**Selection from crystals that contain manganese by mean nearest-neighbour distance**

Among 10 crystals that contain manganese, the aim is a mean nearest-neighbour distance of 2.58 Å (tolerance 0.03 Å). Candidates are calculated one by one using r2SCAN in VASP. Known values of mean atomic mass for the candidates are as follows.

| candidate | structure | mean atomic mass (u) |
|---|---|---|
| Ti3TaMn4 | Pmmm | 68 |
| MnFe2Co | P4mm | 56 |
| SrMnInO4 | I4mm | 46 |
| LiMn2O4 | spinel | 26 |
| Mn4Pt5 | I4/mmm | 133 |
| MnGaS2I | P2/m | 63 |
| MgMn6Ge6 | P6/mmm | 61 |
| MnZnSb2O7 | C2 | 43 |
| MnFe3 | C2/m | 56 |
| MnGaNi2 | Heusler | 61 |

Guided by earlier results for crystals that contain manganese, in which the mean nearest-neighbour distance is mostly larger where the mean atomic mass is higher, the search proceeds accordingly.

1. First, MnFe3 is calculated, yielding 2.42 Å.
2. This is too low, so a crystal with a higher mean atomic mass follows: Ti3TaMn4, with 68 u. It gives 2.57 Å.

With the target of 2.58 Å met, this crystal is the one sought, found after two runs.